Which of 8 elemental crystals has a maximum zone-centre phonon frequency without LO shift of 247 cm⁻¹ within 5 cm⁻¹? The maximum zone-centre phonon frequency without LO shift is calculated with PW91 in SIESTA 5.4.2, one candidate at a time.

From earlier calculations, the candidates have the following volumes per atom.

```json
[
  {"candidate": "Mg (hcp)", "volume per atom (Å³)": 22.89},
  {"candidate": "Y (hcp)", "volume per atom (Å³)": 32.49},
  {"candidate": "Se (P3_121)", "volume per atom (Å³)": 27.72},
  {"candidate": "Pd (hcp)", "volume per atom (Å³)": 15.36},
  {"candidate": "Te (P3_121)", "volume per atom (Å³)": 34.96},
  {"candidate": "Ni (hcp)", "volume per atom (Å³)": 10.90},
  {"candidate": "Rh (hcp)", "volume per atom (Å³)": 14.19},
  {"candidate": "Ru (hcp)", "volume per atom (Å³)": 13.85}
]
```

The choice uses the trend found earlier for elemental crystals: a larger volume per atom mostly comes with a lower maximum zone-centre phonon frequency without LO shift.

For the first candidate, Pd, the maximum zone-centre phonon frequency without LO shift is 214 cm⁻¹. Too low. The next candidate has a smaller volume per atom: Ni, at 10.90 Å³, gives 305 cm⁻¹. Linearly, the last two results point to a volume per atom of about 13.74 Å³. Among the remaining candidates, Ru (13.85 Å³) is closest. It gives 251 cm⁻¹. This is the crystal sought, and the search ends.